Using VASP 6.6.1 with PBE, we search for the pressure that gives La2MoSbSe2 (P-4m2) a mean nearest-neighbour distance of 2.9319 Å, accepting any result within 0.0010 Å of this value. The setup permits computations at 0, 1, 2 and 3 GPa, and no further settings are included in the series.

We begin at 0 GPa, where the calculation yields 2.9527 Å.

As the current result is too high and pressure usually brings the atoms closer together, the search continues on the side this indicates, with 2 GPa. That run gives 2.9325 Å. The target of 2.9319 Å is thus met within the tolerance, which concludes the search.